**Density of Tl3AsSe3 (R3m) as a function of biaxial strain in the (10-10) plane**

We look for the biaxial strain in the (10-10) plane that gives Tl3AsSe3 (R3m) a density of 6.880 g/cm³, to within 0.010 g/cm³. Each run is a PBE calculation in the unnamed plane-wave code. Each run must use one of the listed settings. These are -2, -1, 0, +1 and +2 %.

We start at 0 %. The result is 6.977 g/cm³. We know that stretching a crystal usually lowers its density. The current value is too high. This points to +1 % as the next setting. The result is 6.928 g/cm³. Draw a straight line through the last two results. It hits the target at about +2.0 %. We run the nearest setting, +2 %, and get 6.875 g/cm³. It meets the tolerance. In total the search took three runs.